The question to be answered is at which biaxial strain in the (111) plane the Fermi velocity of Li2InNi (F-43m) reaches 6.987 ×10⁵ m/s, within 0.020 ×10⁵ m/s. It is answered by calculations with LDA in SIESTA. The settings at which a calculation may be performed are restricted to -2.4, -1.2, 0, +1.2 and +2.4 %.

At +2.4 %, the calculation yields 6.799 ×10⁵ m/s. The first run is made at an extreme setting and yields a value that is too low. The remaining settings all lie on one side of it, so +1.2 % is chosen next. The result is 6.898 ×10⁵ m/s. A straight-line estimate from the last two runs gives approximately +0.1 %. The nearest possible setting, 0 %, is taken, and a value of 6.990 ×10⁵ m/s results. The target of 6.987 ×10⁵ m/s is thus met within the tolerance, and the search is complete after three runs.

The table below lists the runs described above, in the order in which they were performed.

| strain (%) | mean Fermi velocity (×10⁵ m/s) |
|---|---|
| 2.4 | 6.799 |
| 1.2 | 6.898 |
| 0 | 6.990 |